Task: find the share of Na replaced by K at which the volume per atom of Na2O (antifluorite) reaches 17.68 Å³, within 0.50 Å³. We answer this with PBEsol calculations in VASP. Only the settings 0, 25, 62.5, 87.5 and 100 % can be used for the runs.

The search starts at 25 %, with a result of 16.27 Å³. This is too low. One run does not show which way to go. So we make a second run at 87.5 %. It gives 20.49 Å³. A linear estimate from the last two runs gives about 46 %. The nearest setting available is 62.5 %. There we get 18.89 Å³. We stop here. The target of 17.68 Å³ lies between the values from 25 % and 62.5 %, and no setting lies between them. Both values are outside the tolerance. 62.5 % comes closest with 18.89 Å³. Interpolation gives an estimate of about 45 %.

The following table gives each run from the steps above, in the order they were made.

```
share replaced (%)  volume per atom (Å³)
25                                 16.27
87.5                               20.49
62.5                               18.89
```